The minimum direct gap of KNaNb2O6 (R3m) depends on the shear strain between [0001] and [1-100], and the task is to find the setting at which it equals 2.092 eV within 0.020 eV. All calculations use PBEsol in SIESTA 5.4.2. The crystal structures used here had been relaxed beforehand with PBE. It should be kept in mind that the runs are restricted to the settings 0, +1.2, +2.4 and +3.6 %.

The search begins at 0 %, where the result is 2.418 eV. The search began at one of the two extreme settings, and the value obtained there was too high. This leaves only the settings on a single side as options, and +1.2 % was run next. It gave 2.306 eV. Drawing a straight line through the last two runs places the target near +3.5 %. The closest setting that can be used is +3.6 %, and there the result is 2.089 eV. This is close enough to the target to end the search, which took three runs in total.